Goal: find the share of Sb replaced by As at which the shear modulus of InSb (zinc blende) reaches 26.3 GPa, within 0.5 GPa. Calculations with PET-OMat-S in UPET are used to answer this. Available settings for the runs: 0, 25, 50, 75 and 100 %, and no others.

First run at 50 %: 21.0 GPa.

The value lies below the target. Since one run cannot tell which direction helps, a second is made at 75 %, with 22.9 GPa.

That step went the right way but not far enough, so the next run goes further, to 100 %. It gives 26.0 GPa.

Close enough to 26.3 GPa. Done after three runs.